# A target minimum direct gap among crystals that contain silicon

The aim was to find, among 10 crystals that contain silicon, one whose minimum direct gap is 5.499 eV to within 0.200 eV, calculating candidates one after another with PBE0@PBE in GPAW. Each structure was first relaxed with r2SCAN, and these calculations started from the result.

The table gives the known mean atomic mass of every candidate.

```
candidate   structure  mean atomic mass (u)
SiGeO4           Cmmm                  27.5
SiO2           P6_422                  20.0
Mg2SiSnN4          C2                  31.4
HfSiO4       I4_1/amd                  45.1
HfSi2O6          C222                  36.7
SiGe            P-3m1                  50.4
KAlSiO4          P31c                  22.6
Cd4Si3GeN8         P1                  44.9
SiO2           rutile                  20.0
SiGe2Sn3N8         Pm                  45.8
```

Among crystals that contain silicon, a higher mean atomic mass has mostly gone with a smaller minimum direct gap in earlier results, and this guides which candidate to try.

1. For KAlSiO4, the first candidate, the minimum direct gap is 7.133 eV.
2. Too high, so a higher mean atomic mass was needed next. Mg2SiSnN4, with a mean atomic mass of 31.4 u, yields 4.213 eV.
3. A linear estimate from the last two results points to a mean atomic mass of about 27.5 u. Among those left, SiGeO4 (27.5 u) is closest, with a result of 6.011 eV.

Taken together, the results so far and the rule guiding the search place the wanted crystal at a mean atomic mass between 27.5 u and 31.4 u, but none of the remaining untried candidates falls in that range. The closest result was that of SiGeO4, at 6.011 eV, so the search ends here after three runs without a match.